Crystals that contain mercury: a search on effective electron mass

We look for a crystal among 11 crystals that contain mercury with an effective electron mass of 0.10 mₑ. A deviation of up to 0.01 mₑ is accepted. Each candidate is calculated separately with VASP at the PBEsol level.

We already have band gaps for all candidates from earlier calculations. They are listed below.

| candidate | structure | band gap (eV) |
|---|---|---|
| ZnCd3HgTe5 | P1 | 0.391 |
| AlGaHgS4 | P2 | 1.865 |
| Zn3HgTe4 | Amm2 | 0.498 |
| Na2HgS2 | I4/mmm | 1.544 |
| MgZnHgTe3 | Imm2 | 0.674 |
| GaInHgS4 | Aem2 | 0.741 |
| Be3HgSeS3 | P3m1 | 1.139 |
| Ag3AuHg4Te4I4 | Pm | 0.832 |
| Ga3InHg2Se8 | C2 | 0.774 |
| Mg4HgS5 | R3m | 1.288 |
| MgZn4Hg3S8 | Pm | 0.681 |

Among crystals that contain mercury, a larger band gap mostly goes with a larger effective electron mass. This comes from earlier results. It helps us pick the next candidate.

1. Candidate 1 is Mg4HgS5. It gives 0.21 mₑ.
2. Above target. The next choice is Ga3InHg2Se8, with a smaller band gap of 0.774 eV. Its result is 0.10 mₑ.

This crystal meets the target of 0.10 mₑ within the tolerance. We stop here, after two runs.